### Finding the pressure that gives BaSrZrTiO6 (Pmmm) a chosen density

Below, the pressure is varied for BaSrZrTiO6 (Pmmm) until its density lies within 0.010 g/cm³ of 5.817 g/cm³. The calculations were done in UPET with PET-OMat-S. Keep in mind that runs exist for 0, 2, 4, 6 and 8 GPa only.

The search begins with a run at 4 GPa. The result is 5.686 g/cm³. Given that the value is too low and that pressure raises the density, the appropriate next setting is 6 GPa. It yields 5.751 g/cm³. A linear estimate from the last two runs puts the target near 8.0 GPa. We use the closest available setting, 8 GPa, and get 5.813 g/cm³. The result lies within the tolerance, and no further runs are needed.